### The biaxial strain in the (001) plane at which ZnCu7 (P2/m) attains a prescribed volume per atom

We determine the biaxial strain in the (001) plane for which the volume per atom of ZnCu7 (P2/m) comes to 12.14 Å³, within 0.02 Å³, by a sequence of calculations with PBE in VASP. At settings other than -0.8, 0, +0.8 and +1.6 %, no runs could be done.

The first run, at 0 %, gives 12.25 Å³.

The current result is too high, and stretching a crystal usually gives it more volume. This fixes the side on which the next setting is chosen. At -0.8 % the calculation gives 12.13 Å³. Since this value satisfies the tolerance, the search terminates after two runs.